# Which of the sheets that contain sulfur has the wanted net spin moment per atom

Which of 12 sheets that contain sulfur has a net spin moment per atom of 0.290 μB, within 0.010 μB? We calculate the net spin moment per atom for one candidate at a time with PBE+D3(BJ) in GPAW. Earlier calculations give the mean nearest-neighbour distance of each candidate:

```
candidate                          form  mean nearest-neighbour distance (Å)
VSnS4                          2 layers                                2.397
VSn2Se4S2                  single layer                                2.541
V2AsPS6                    single layer                                2.235
VAlSe2S2                       2 layers                                2.380
Cr2SeS2          turned 180°, S over Cr                                2.248
Ga2NiS4                        2 layers                                2.287
TiVS4                      single layer                                2.371
HfVS4                      single layer                                2.424
VS2        turned 180°, S over a hollow                                2.347
ZrVSe2S2                       2 layers                                2.461
VSn2S6                     single layer                                2.469
Hf2VSe2S4                  single layer                                2.487
```

Earlier results on sheets that contain sulfur show mean nearest-neighbour distance and net spin moment per atom moving in opposite directions in most cases. So a larger mean nearest-neighbour distance points to a smaller net spin moment per atom. First comes VAlSe2S2, with a result of 0.055 μB. This lies below the target. We move to a smaller mean nearest-neighbour distance and pick Ga2NiS4 (2.287 Å). It gives 0.286 μB. So this crystal is the one. The search took two runs.